I went looking among 15 crystals of space group P6_3 for one with a band gap of 6.137 eV (tolerance 0.100 eV), running VASP with PBEsol on one candidate after another. The table below lists the mean nearest-neighbour distance of each candidate, which I took from earlier calculations.

| candidate | mean nearest-neighbour distance (Å) |
|---|---|
| CuIO3 | 1.8789 |
| GeSnO4 | 1.7716 |
| SbBr3 | 2.5989 |
| ScI3O9 | 1.8491 |
| CsAlSiO4 | 1.8612 |
| KScSiO4 | 1.8535 |
| GaI3O9 | 1.8480 |
| LiSe3I | 2.6189 |
| SiCO4 | 1.4138 |
| SiGeO4 | 1.6378 |
| RbAlSiO4 | 1.8487 |
| KGaGeO4 | 1.9277 |
| Ge3As4 | 2.4803 |
| LuH3O3 | 1.1719 |
| LaH3O3 | 1.1992 |

The choice was guided by earlier results on crystals of space group P6_3: those with a larger mean nearest-neighbour distance mostly have a smaller band gap.

1. For CsAlSiO4, my first calculation, I got 4.733 eV.
2. Too low. Next I took SiCO4, whose mean nearest-neighbour distance is smaller (1.4138 Å), and got 6.088 eV.

So this one fits, and I did not need to look further.